For BaSrHf2O6 (P4/mmm), the biaxial strain in the (110) plane is changed until the maximum zone-centre phonon frequency without LO shift comes to 676.14 cm⁻¹, within 4.00 cm⁻¹. Method: CHGNet 0.3.0. Program: the chgnet package. Runs are available only at -0.8, 0, +0.8 and +1.6 %.

The search starts at 0 %. The result is 701.44 cm⁻¹. Too high. A second run at +1.6 % shows which way to go. It gives 666.67 cm⁻¹. A straight line through the last two runs reaches the target at about +1.16 %. The nearest setting available is +0.8 %. It gives 687.22 cm⁻¹. Settings +0.8 % and +1.6 % bracket the target of 676.14 cm⁻¹. Both miss the tolerance. +1.6 % comes closest, with 666.67 cm⁻¹. The target would be reached at about +1.23 % on a straight line between them.